Biaxial strain in the (001) plane required for a given volume per atom of WMoO6 (P4mm)

Target: a volume per atom of 14.60 Å³ for WMoO6 (P4mm), within 0.03 Å³. Variable: biaxial strain in the (001) plane. Method: LAK in VASP. For this search, runs are limited to 0, +0.75, +1.5 and +2.25 %.

Starting point: 0 %, with a result of 14.32 Å³. The current value is too low. Since stretching a crystal usually gives it more volume, the next run moves to +0.75 %, which gives 14.42 Å³. A straight line through the two latest results gives about +2.10 %. The nearest setting that can be used is +2.25 %. It gives 14.66 Å³. With the target bracketed by +0.75 % and +2.25 %, the setting +1.5 % is tried next and gives 14.52 Å³. Between +1.5 % and +2.25 % there is no further setting, and the target of 14.60 Å³ lies between their two results. Neither result is within the tolerance. The best available result is 14.66 Å³ for +2.25 %. A straight line through both results crosses 14.60 Å³ at about +1.93 %.